We seek, among 14 crystals that contain zirconium, a crystal with a formation energy of -1.989 eV/atom. A deviation of 0.100 eV/atom is accepted. Each candidate is calculated separately with PBE, using VASP. For each candidate, the mean nearest-neighbour distance has already been calculated. We collect these values here.

| candidate | mean nearest-neighbour distance (Å) |
|---|---|
| ZrV3O8 (P-4m2) | 1.9365 |
| ZrGeSn2O8 (I-4) | 1.9510 |
| Zr3CN2 (Immm) | 2.3073 |
| Zr10Al3Sb3 (P-62m) | 2.8589 |
| ZrHf (C2/m) | 3.1422 |
| BaZrNi8Sn2 (Cmmm) | 2.5484 |
| ZrHfMn (Imma) | 2.7073 |
| ZrV3C4 (R-3m) | 2.1314 |
| ZrNb3N4 (R-3m) | 2.2212 |
| Zr2HfSiO8 (Amm2) | 1.9227 |
| Zr2ZnInPd (Cmmm) | 2.7358 |
| YZr2Al3Ni3 (Ima2) | 2.5874 |
| LiZrNbCo (Pmm2) | 2.5995 |
| Zr5Hf3Si8 (Pm) | 2.6013 |

Earlier results for crystals that contain zirconium show a pattern. Those with a larger mean nearest-neighbour distance mostly have a higher formation energy. This guides the choice of candidates. A first calculation, for Zr3CN2, gives a formation energy of -1.527 eV/atom. The result lies above the target. We therefore turn to a crystal with a smaller mean nearest-neighbour distance: ZrV3C4, at 2.1314 Å. Its value is -0.518 eV/atom. The result for ZrV3C4 moved away from the target, against the rule of thumb. The mean nearest-neighbour distance is not all that counts. The search continues. To bring the value down, a crystal with a smaller mean nearest-neighbour distance is chosen: Zr2HfSiO8, at 1.9227 Å. It gives -3.055 eV/atom. A straight line through the two latest results suggests a mean nearest-neighbour distance of about 2.0104 Å. Since ZrGeSn2O8 lies nearest, at 1.9510 Å, it is calculated next. The value is -1.996 eV/atom. The search is complete after four runs. This is the crystal sought.